# Finding the biaxial strain in its plane that gives ZrMoS4 (single layer) a chosen film height

The question: at which biaxial strain in its plane does the film height of ZrMoS4 (single layer) reach 3.16 Å, within 0.01 Å? Calculations with optB88-vdW in SIESTA 5.4.2 answer it. Runs are available only at 0, +1.2, +2.4 and +3.6 %.

At +3.6 %, the first run yields 3.14 Å. The first run used an extreme setting. Its value is too low. Only settings on one side remain. The next run uses +1.2 %. It gives 3.19 Å.

Draw a straight line through the last two results. It meets the target near +2.6 %. We run the nearest setting, +2.4 %, and get 3.16 Å. The target was 3.16 Å. This result lies within the tolerance, so we stop after three runs.